Calculations with PBEsol in VASP 6.6.1 were used to find the biaxial strain in the (100) plane at which LiTiV2O6 (Cm) has a volume per atom of 10.12 Å³, within 0.02 Å³. The settings at which runs are possible are limited to -2.4, -1.6, -0.8 and 0 %.

The search was started at 0 %, where 10.31 Å³ was obtained.

It is known that stretching a crystal usually gives it more volume. With the current value too high, the search was therefore moved to -0.8 %, where 10.21 Å³ was found.

A linear estimate from the last two runs puts the target at about -1.52 %, so the nearest setting available, -1.6 %, was used next. It gave 10.11 Å³.

The target of 10.12 Å³ is met within the tolerance, so no further runs were needed.